**A crystal with the target maximum zone-centre phonon frequency without LO shift among crystals of two elements**

Among 15 crystals of two elements, I searched for one with a maximum zone-centre phonon frequency without LO shift of 59.60 cm⁻¹, to within 10.00 cm⁻¹, calculating candidates one by one with PBE in GPAW.

The volume per atom of each candidate is known from earlier calculations:

```
candidate	volume per atom (Å³)
CoRh (P3m1)	12.77
Al5Co (P4/mmm)	14.88
CsBr (rock salt)	50.52
TaFe3 (Fm-3m)	12.91
TiSi (Cmmm)	14.62
Cu2Ir (CdI2 type)	13.07
AlCu (WC type)	13.83
SnPb (NiAs type)	32.88
AlW (WC type)	15.67
Ge3Sn (Cmcm)	26.88
MnS (rock salt)	16.45
TiO2 (fluorite)	9.42
GeTe (R3m)	27.91
TiCu (WC type)	14.55
AuPt3 (Cu3Au type)	16.21
```

For crystals of two elements, earlier results suggest that the maximum zone-centre phonon frequency without LO shift is mostly lower when the volume per atom is larger. I pick the next candidate with this in mind. For GeTe, the first candidate, I get 137.14 cm⁻¹. To bring the value down I go to a larger volume per atom: SnPb at 32.88 Å³ gives 97.18 cm⁻¹. The result is too high. Next is CsBr, whose volume per atom is larger at 50.52 Å³, and it gives 63.87 cm⁻¹. This crystal meets the target within the tolerance, and I stopped after three runs.